The task is to find the pressure at which KLaHfTiO6 (F-43m) has a density of 6.76 g/cm³, within 0.02 g/cm³. Calculations with SevenNet-l3i5 in SevenNet provide the answer. You can run the calculation only at 0, 3, 6, 9 and 12 GPa.

A first calculation at 0 GPa gives 6.35 g/cm³. So far the result is too low. We know that pressure raises the density. This tells us which side to search, and the next run uses 3 GPa, which gives 6.46 g/cm³. A straight line through the last two runs reaches the target at about 11.2 GPa. The nearest available setting is 12 GPa, which gives 6.75 g/cm³. With this result the search is complete.